# Tuning the lattice parameter b of Ge5Se3S2 (C2/m) by pressure

At which pressure does the lattice parameter b of Ge5Se3S2 (C2/m) come to 3.9229 Å? The tolerance is 0.0020 Å. Runs are done with MACE-MPA-0 in MACE 0.3.16. Calculations can be done for 0, 0.5, 1 and 1.5 GPa and for no other settings.

The first run is at 0 GPa. It gives 3.9470 Å. The result is too high. From physics, pressure usually shortens the lattice parameters. That points to 1 GPa as the next setting. 1 GPa gives 3.9273 Å.

The value moved toward the target but did not reach it. 1.5 GPa, further on, gives 3.9180 Å. No setting reaches the target of 3.9229 Å. The neighbouring settings 1 GPa and 1.5 GPa give results on either side of it. Neither result is within the tolerance. The closer one is 1 GPa, with 3.9273 Å. A straight line between the two results reaches the target at about 1.24 GPa.